How the minimum direct gap of TiBr2F2 (Cmmm) depends on biaxial strain in the (010) plane: status of the search

This part concerns TiBr2F2 (Cmmm). Using PBE+D3(BJ) calculations in VASP, I search for the biaxial strain in the (010) plane at which its minimum direct gap is 0.704 eV, give or take 0.005 eV. I can only run calculations at the following settings: -0.8, 0, +0.8 and +1.6 %.

At 0 % I get 0.668 eV. The result lies below the target. To find out which way to go, I added a run at −0.8 %, with a result of 0.630 eV. From a straight line through the two most recent points, the target should be near +0.76 %. Running at +0.8 %, the closest available setting, gives 0.705 eV. This is within the tolerance, so I stopped the search after three runs.